Using PBEsol in Quantum ESPRESSO, we calculated the band gap of one candidate at a time, looking among 9 crystals of space group P2/c for a value of 0.607 eV within 0.100 eV. Each candidate's formation energy had been calculated earlier. The values were as follows.

| candidate | formation energy (eV/atom) |
|---|---|
| Ta3NbC4 | -0.685 |
| HfTiO4 | -3.371 |
| LaNbO4 | -3.232 |
| TiTaSi4 | -0.624 |
| YNbO4 | -3.276 |
| ScNbO4 | -3.178 |
| MgNb2O6 | -2.735 |
| InCuO | -0.463 |
| YScAlN3 | -1.601 |

Earlier data on crystals of space group P2/c showed a higher formation energy mostly paired with a smaller band gap. The next candidate was chosen with this in mind. The first candidate was ScNbO4, whose band gap came out as 3.542 eV. The last value exceeded the target, so Ta3NbC4, with its higher formation energy of -0.685 eV/atom, was calculated next, giving 0.000 eV. The value lay below the target, so the search moved to a lower formation energy. For YScAlN3, with -1.601 eV/atom, the calculation gave 0.309 eV. The linear estimate from the last two runs was a formation energy of about -2.484 eV/atom. Among the crystals left, MgNb2O6, at -2.735 eV/atom, was nearest, and its calculation gave 0.635 eV. This crystal met the target within the tolerance, and the search ended after four runs.